Screening crystals that contain aluminium for a prescribed minimum direct gap

This search goes through 8 crystals that contain aluminium to find a minimum direct gap of 1.468 eV within 0.030 eV. The calculations use PBEsol in VASP 6.6.1, one candidate at a time. Before these calculations, the structures were relaxed with PBE.

Below, each candidate is listed with its known mean atomic mass.

| candidate | mean atomic mass (u) |
|---|---|
| Y2AlBiO6 (Fm-3m) | 51.0 |
| AlAs (zinc blende) | 51.0 |
| Al2O3 (C2/m) | 20.4 |
| Y2ScAlO6 (Fm-3m) | 34.6 |
| LiZr2AlO6 (Pmm2) | 31.2 |
| Sc2AlN3 (P-3m1) | 26.5 |
| Al2GaInO6 (Cm) | 33.5 |
| Al2Te3 (P6_1) | 87.4 |

For crystals that contain aluminium, earlier results link the mean atomic mass to the minimum direct gap. Those with a higher mean atomic mass mostly have a smaller minimum direct gap. The search makes use of this trend.

The first candidate is Y2ScAlO6, with a minimum direct gap of 2.528 eV. Too high a result calls for a higher mean atomic mass. The candidate Y2AlBiO6, at 51.0 u, gives 1.740 eV. Since the value is too high, Al2Te3 is taken next for its higher mean atomic mass of 87.4 u. The result is 1.479 eV. The crystal therefore meets the target. No further candidates were examined.